Calculations with PBEsol in VASP determine at which strain along [010] under uniaxial stress the uniaxial stress of NbRh (Pmma) reaches -3.72 GPa within 0.60 GPa. The accessible settings are limited to -2, -1, +1 and +2 %.

The calculation at +2 % comes first and gives 4.91 GPa. The value so far is too high. Since more stretching needs more tensile stress, the next setting is +1 %, which gives 2.68 GPa.

A linear estimate from the last two runs puts the target at about -1.9 %. The nearest setting available is -2 %, which gives -7.37 GPa. From a straight line through the last two results, the target lies at about -0.9 %. We run at -1 %, the nearest setting available, and obtain -3.35 GPa. This is within tolerance of the target, and the search ends.